Setting the volume per atom of ZrO2 (P2_1/c) through the biaxial strain in the (001) plane

At what biaxial strain in the (001) plane does the volume per atom of ZrO2 (P2_1/c) come to 12.54 Å³, within 0.01 Å³? The runs below, done with SevenNet-l3i5 in SevenNet, answer this. I should say that runs are possible at 0, +0.75, +1.5 and +2.25 % and at nothing in between.

The first run, at +1.5 %, gave 12.43 Å³. The value so far is too low. Since stretching a crystal usually gives it more volume, the next setting belongs on the side that corrects this, so I tried +2.25 %, which gives 12.54 Å³. This result is close enough to 12.54 Å³, so no further runs are needed. The search took two runs in total.